So we have 10 crystals of space group Pm that contain tin to pick from. Target mean nearest-neighbour distance: 2.48 Å, tolerance 0.02 Å. Calculations are PBEsol in GPAW, one crystal at a time. The table lists the mean atomic mass for each candidate. We have those numbers already.

```
candidate	mean atomic mass (u)
SiGe5Sn2	78.6
ZnSnSe2	85.5
Si4Sn3C	60.1
Si6GeSn	45.0
Ni3CuAg2Sn2	86.6
SiGe4SnN8	39.2
Si4GeSn2C5	40.2
PtSnTeSeS2	97.4
Cu6MoSnS8	53.3
ZrSiGe4Sn2	80.9
```

Here is a useful trend. Among crystals of space group Pm that contain tin, when the mean atomic mass is higher, the mean nearest-neighbour distance is mostly larger too. Earlier results show this. We follow it.

We start with Si4Sn3C. Its mean nearest-neighbour distance comes out at 2.23 Å.

That's below the target. We go for a higher mean atomic mass: ZrSiGe4Sn2, with 80.9 u. Result: 2.54 Å.

Put a straight line through the last two results. It puts the target at a mean atomic mass of about 76.9 u. Of those left, SiGe5Sn2 comes closest, at 78.6 u. It gives 2.49 Å.

So this is the crystal we were looking for.